Finding the biaxial strain in the (001) plane that gives Fe2As (P4/nmm) its desired density

The aim here is to find the biaxial strain in the (001) plane at which Fe2As (P4/nmm) attains a density of 7.583 g/cm³, to within 0.010 g/cm³. The answer comes from calculations with PET-OMat-S, run in UPET. Calculations are available only at the following settings: -0.75, 0, +0.75 and +1.5 %.

Starting at 0 % gives a value of 7.728 g/cm³. It is well established that stretching a crystal usually lowers its density. As the current result was too high, the setting +1.5 % was the sensible next choice, and it returned 7.580 g/cm³.

This meets the target within the tolerance, and two runs were needed in all. Interpolation suggests that the precise value of 7.583 g/cm³ lies at around +1.470 %.